### Status of the search among crystals of space group P-3m1 for a wanted mean nearest-neighbour distance

The task is to find, among 14 crystals of space group P-3m1, a crystal whose mean nearest-neighbour distance is 2.230 Å to within 0.030 Å. Each candidate is calculated separately using SevenNet with SevenNet-0+D3(BJ). The candidates are listed below with their known values of mean atomic mass.

<table>
<tr><th>candidate</th><th>mean atomic mass (u)</th></tr>
<tr><td>WSeS</td><td>98</td></tr>
<tr><td>ZrHf2O6</td><td>60</td></tr>
<tr><td>BaMgAg2P2O8</td><td>41</td></tr>
<tr><td>ZrTiS4</td><td>45</td></tr>
<tr><td>W2Se3S</td><td>106</td></tr>
<tr><td>ScGaCu2O4</td><td>38</td></tr>
<tr><td>In2Cd2O5</td><td>59</td></tr>
<tr><td>Ca2HN</td><td>24</td></tr>
<tr><td>In2TeSe</td><td>109</td></tr>
<tr><td>WTeSe</td><td>130</td></tr>
<tr><td>K3NaTe2O8</td><td>37</td></tr>
<tr><td>CdH2O2</td><td>29</td></tr>
<tr><td>WMoS4</td><td>68</td></tr>
<tr><td>YScAl2O6</td><td>28</td></tr>
</table>

For crystals of space group P-3m1, the mean nearest-neighbour distance is mostly larger where the mean atomic mass is higher, according to earlier results. This guided my choice.

The first candidate is K3NaTe2O8, with a mean nearest-neighbour distance of 2.052 Å. Since the result is too low, I moved to In2Cd2O5, whose mean atomic mass is higher at 59 u. The result is 2.244 Å. This meets the target: In2Cd2O5 gives 2.244 Å, after two runs in total.